This workflow searches for the strain along [0001] under uniaxial stress that brings the volume per atom of GeSiC2 (P-6m2) to 13.95 Å³ (tolerance 0.01 Å³). Each run is a PBEsol+D3(BJ)-ATM calculation in the unnamed plane-wave code. The permitted settings are fixed at -1, -0.5, 0, +0.5 and +1 %, and no other values can be requested.

The search begins with a run at 0 %. The result is 13.88 Å³.
At this point the result is too low. It is known that stretching a crystal usually gives it more volume, so the search moves to +1 %, obtaining 14.03 Å³.
The last two runs, joined by a straight line, point to about +0.47 %. Running at the nearest available setting, +0.5 %, gives 13.96 Å³.
The result is close enough to 13.95 Å³, and the search stops here after three runs.